For NbSe2 (single layer), we seek the biaxial strain in its plane at which the mean nearest-neighbour distance comes to 2.6319 Å within 0.0008 Å, using PBE calculations in Quantum ESPRESSO. Calculations are available only at 0, +0.5, +1 and +2 %, so the answer must be chosen from these settings.

The search begins at 0 % with a value of 2.6150 Å. The value so far is too low. Since stretching a crystal usually moves its atoms apart, the next run uses +1 %, which gives 2.6233 Å. From a linear estimate based on the last two runs, the target should lie near +2.04 %. The run at +2 %, the nearest available setting, gives 2.6319 Å. With this result inside the tolerance, the search stops.

The table that follows gives each run in turn, from first to last.

| strain (%) | mean nearest-neighbour distance (Å) |
|---|---|
| 0 | 2.6150 |
| 1 | 2.6233 |
| 2 | 2.6319 |